### Which strain along [001] under uniaxial stress gives Zn2GeSnO6 (C2/m) the wanted density

To find the strain along [001] under uniaxial stress at which the density of Zn2GeSnO6 (C2/m) is 5.990 g/cm³, within 0.009 g/cm³, I ran a series of calculations with r2SCAN in VASP. The settings open to us are -2, -1, 0, +1 and +2 %, and no other values can be run.

To begin with I tried 0 %, which gave 6.082 g/cm³. Since the value was too high and stretching a crystal usually lowers its density, the sensible next step was +2 %. It gave 5.994 g/cm³. Since this lies within the tolerance, the search was complete after two runs.